**Searching among crystals of space group C222 that contain tungsten for a particular volume per atom**

The task: find among 9 crystals of space group C222 that contain tungsten one whose volume per atom is 14.397 Å³, within 0.100 Å³. I worked through the candidates one at a time with PBEsol in VASP.

For every candidate, the mean atomic mass is already known:

| candidate | mean atomic mass (u) |
|---|---|
| NbW2Si6 | 69.90 |
| WMo2Si6 | 60.47 |
| Cr2WSi6 | 50.70 |
| Hf2TiWO8 | 59.72 |
| Ti2Al4W3 | 83.91 |
| Zr2WGe6 | 89.12 |
| Ta2WSi6 | 79.36 |
| Al4Cu2W3 | 87.39 |
| Ti2NbWO8 | 41.71 |

Earlier results offer a useful hint for crystals of space group C222 that contain tungsten. Those with a higher mean atomic mass mostly also have a larger volume per atom, so I chose with that in mind.

1. I started with Hf2TiWO8, which gives 12.879 Å³.
2. Since the value is too low, I chose Ta2WSi6, with a mean atomic mass of 79.36 u, which is higher. The result is 13.985 Å³.
3. By a straight line through the last two points, the target should lie at a mean atomic mass near 86.68 u. I chose Al4Cu2W3 (87.39 u) and got 14.391 Å³.

That meets the target of 14.397 Å³, so this crystal is the one.